Screening of vanadium-doped crystals that contain silicon with respect to change in volume per atom

A crystal with a change in volume per atom of −1.648 %, within 0.100 %, was searched for among 17 vanadium-doped crystals that contain silicon. To this end, the change in volume per atom was computed with UPET, using PET-OMat-S, for one candidate at a time. Earlier calculations provide the distance to the site's neighbours for every candidate. These values are given below.

| candidate | crystal structure | defect | mean distance to neighbours (Å) |
|---|---|---|---|
| ZnCu2SiTe4 | I-42m | V-doped, cell of 32 atoms | 2.597 |
| W2MoSi6 | C222 | V-doped, cell of 36 atoms | 2.592 |
| Si2GeC | R3m | V-doped, cell of 28 atoms | 2.221 |
| TaSiC2 | P3m1 | V-doped, cell of 36 atoms | 2.000 |
| Zr4Pd3PtSi4 | Pm | V-doped, cell of 24 atoms | 3.025 |
| ZrHfSiGeO8 | I-4 | V-doped, cell of 48 atoms | 2.147 |
| NbSiAs | P4/nmm | V-doped, cell of 24 atoms | 2.657 |
| Si2GeSn | Pmm2 | V-doped, −2.4% biaxial strain in the (001) plane, cell of 32 atoms | 2.541 |
| SiO2 | rutile | V-doped, cell of 48 atoms | 1.909 |
| TiSi | Cmmm | V-doped, +1.2% biaxial strain in the (100) plane, cell of 32 atoms | 2.710 |
| NbSi2 | P6_422 | V-doped, cell of 27 atoms | 2.666 |
| Ti3TaSi3Ge | Pmm2 | V-doped, cell of 32 atoms | 2.793 |
| W3Si5Ge | Fmm2 | V-doped, cell of 27 atoms | 2.614 |
| TiTaSi4 | F222 | V-doped, cell of 36 atoms | 2.831 |
| Si3N4 | P31c | V-doped, cell of 28 atoms | 1.879 |
| HfSiO4 | I4_1/amd | V-doped, cell of 48 atoms | 1.789 |
| TiReSi | P-62m | V-doped, cell of 27 atoms | 2.466 |

Among vanadium-doped crystals that contain silicon, a larger distance to the site's neighbours has been found in earlier results to go mostly with a smaller change in volume per atom, and the selection was guided accordingly.

1. Initially, V-doped NbSi2 was calculated, and its change in volume per atom was found to be −1.372 %.
2. As the value was too high, V-doped TiSi was taken next because of its larger distance to the site's neighbours of 2.710 Å. A value of −0.637 % was obtained.
3. With V-doped TiSi, the result departed from the target despite the rule of thumb, so the distance to the site's neighbours is evidently not decisive on its own. The search was then continued. A crystal with a larger distance to the site's neighbours was required, since the result was too high. For V-doped TiTaSi4, with 2.831 Å, the calculation yielded −0.700 %.
4. A crystal with a larger distance to the site's neighbours was required, since the result was too high. For V-doped Zr4Pd3PtSi4, with 3.025 Å, the calculation yielded −1.678 %.

Agreement within the tolerance was thereby obtained, and the search among the crystals was ended after four runs.